Here is our question. At which biaxial strain in the (100) plane does the in-plane stress of TiSiO4 (I4_1md) reach -9.73 GPa, within 0.90 GPa? We answer it with PBE calculations in Quantum ESPRESSO. Only the following settings can be chosen for a run: -1.5, -0.75, +0.75 and +1.5 %.

First we try +0.75 %. We obtain 4.29 GPa. The current value is too high. Here the physics helps, since more stretching needs more tensile stress. The next setting is therefore -1.5 %. It gives -9.79 GPa. That is what we wanted. The target of -9.73 GPa is reached within the tolerance, and the search ends after two runs.